The question in this part is which of 11 films that contain manganese has a surface energy of 1.245 J/m², within 0.070 J/m², where the surface energy is calculated for one candidate at a time with SevenNet-0 in SevenNet.

For each of the candidates, the mean nearest-neighbour distance had already been calculated previously, and the values are listed below.

| candidate | crystal structure | film | mean nearest-neighbour distance (Å) |
|---|---|---|---|
| MnCoGe(11-20) | P6_3/mmc | 6.1 Å | 2.43 |
| Mn2Ga5(100) | P4/mbm | 13.0 Å | 2.58 |
| MnSi(001) | P2_13 | 6.7 Å | 2.33 |
| MnCo2Ni(110) | Pmm2 | 8.2 Å | 2.42 |
| MnFeNiPd(110) | P4mm | 5.7 Å | 2.51 |
| MnNiAs(110) | half-Heusler | 8.0 Å | 2.39 |
| MnCoB2(100) | Pmn2_1 | 4.5 Å | 1.93 |
| MnCoSn(11-20) | P6_3/mmc | 6.4 Å | 2.57 |
| VMnAlB2(010) | Amm2 | 5.8 Å | 2.01 |
| KMnS2(001) | C2/c | 9.7 Å | 2.39 |
| MnP(001) | Pnma | 8.8 Å | 2.28 |

The choice of candidates was guided by earlier results for films that contain manganese, which show that those with a larger mean nearest-neighbour distance mostly have a lower surface energy.

The first candidate is Mn2Ga5(100), whose surface energy comes out as 0.898 J/m². The result is too low, which points to a smaller mean nearest-neighbour distance. The next candidate is therefore MnCoGe(11-20), with a mean nearest-neighbour distance of 2.43 Å, and it gives 1.552 J/m². From a linear estimate based on the last two results, the target lies at a mean nearest-neighbour distance of about 2.50 Å. I therefore chose MnFeNiPd(110), the nearest remaining candidate with 2.51 Å, which gives 1.270 J/m². This meets the target of 1.245 J/m² within the tolerance, so the search ends with this crystal after three runs.